# Searching among crystals that contain titanium for a wanted formation energy

Using PBE in VASP, we calculate the formation energy of one candidate at a time, looking among 11 crystals that contain titanium for one that gives -1.56 eV/atom within 0.10 eV/atom.

From earlier calculations, we already know the mean nearest-neighbour distance of each candidate. They are listed here.

```
candidate    structure  mean nearest-neighbour distance (Å)
Ti3V3Si2Ge       P-62m                               2.5375
HfTiNb2O8         C222                               2.0250
HfTiIn2Si2       P-3m1                               2.7802
BaTi3O6         P4/mmm                               2.0938
SrTiAl2O6          R32                               1.9184
TiO2          I4_1/amd                               1.9478
Ti2VMoO8          Cmm2                               1.9128
Ti3WSi4           Pmm2                               2.6274
Ti2Ta2NbSi5        R3m                               2.5558
Ti2CrSi6          C222                               2.5049
Zr4Ti2NbN7        R-3m                               2.2269
```

A useful pattern from earlier results: among crystals that contain titanium, a larger mean nearest-neighbour distance mostly comes with a higher formation energy. We will use this as a guide. The first candidate is TiO2, and its formation energy comes out as -3.07 eV/atom. Since the value falls short, we look for a larger mean nearest-neighbour distance. Ti2CrSi6 has 2.5049 Å, and its result is -0.46 eV/atom. If the mean nearest-neighbour distance and the result were linked by a straight line, the target would sit at about 2.2701 Å. We choose Zr4Ti2NbN7, whose mean nearest-neighbour distance of 2.2269 Å is closest, and get -1.61 eV/atom. We are now close enough to the target of -1.56 eV/atom, and this crystal is the one we wanted.